### Tuning the bulk modulus of Si (diamond) by share of Si replaced by Ge

We search for the share of Si replaced by Ge that brings the bulk modulus of Si (diamond) to 97.9 GPa. The tolerance is 1.0 GPa. All runs use Tersoff in LAMMPS 22 Jul 2025. Calculations can be done for 0, 25, 62.5, 87.5 and 100 % and for no other setting.

The first run, at 100 %, gives 75.9 GPa.
The first run at an extreme setting gave a value that was too low. This leaves settings on one side only. We therefore try 62.5 %. The result is 83.6 GPa.
That step helped, but not enough. We go on to 25 %. There the value is 91.9 GPa.
Not far enough yet. Continuing in the same direction to 0 % gives 97.8 GPa.
This result meets the target. The search stops after four runs.